Matching a target elastic constant C33 within crystals of space group P-6m2

Task: among 10 crystals of space group P-6m2, find one with an elastic constant C33 of 648.43 GPa, within 20.00 GPa. I compute one candidate at a time, using PET-OMAD-S in UPET 0.3.1. Earlier calculations give the mean nearest-neighbour distance of each candidate:

\begin{tabular}{lr}
\hline
candidate & mean nearest-neighbour distance (Å) \\
\hline
La2Y2Si3 & 2.7648 \\
Mo2AsN & 2.2851 \\
Cu6RhIr & 2.5524 \\
GaIr2Sn & 2.5907 \\
BaAlGa & 2.9132 \\
WMo3N4 & 2.1406 \\
HfAlWC & 2.3352 \\
Cd3Sn3B2C2 & 2.2992 \\
Zr3HfN4 & 2.2591 \\
KIn6Ag4 & 2.8960 \\
\hline
\end{tabular}

My choice follows earlier results for crystals of space group P-6m2, in which the elastic constant C33 is mostly lower where the mean nearest-neighbour distance is larger.

Starting with BaAlGa: 49.11 GPa. Too low a result was obtained, and the next candidate, Zr3HfN4, was picked for its smaller mean nearest-neighbour distance of 2.2591 Å. Its result is 453.05 GPa. Below target. The next choice is WMo3N4, with a smaller mean nearest-neighbour distance of 2.1406 Å, giving 678.61 GPa. I made three runs in total and found nothing. Judging by those results and the search rule, the wanted mean nearest-neighbour distance lies between 2.1406 Å and 2.2591 Å. I have no untried candidate there. The closest I got was 678.61 GPa, for WMo3N4.